# Setting the band gap of Ga5In2P7 (R3m) by way of the strain along [1-100] under uniaxial stress

At which strain along [1-100] under uniaxial stress does the band gap of Ga5In2P7 (R3m) reach 0.78 eV, within 0.02 eV? Calculations with PBEsol in SIESTA should answer this. Calculations can be done at 0, +1.5, +3 and +4.5 % and at no other setting.

A first run at 0 % comes out at 1.06 eV.
We started at the end of the range, and the result came out too high. That leaves settings on one side only. Next is +1.5 %, which gives 0.93 eV.
Going by a straight line through the last two results, the target should be near +3.2 %. At +3 %, the nearest setting, we get 0.79 eV.
This meets the target, and we stop.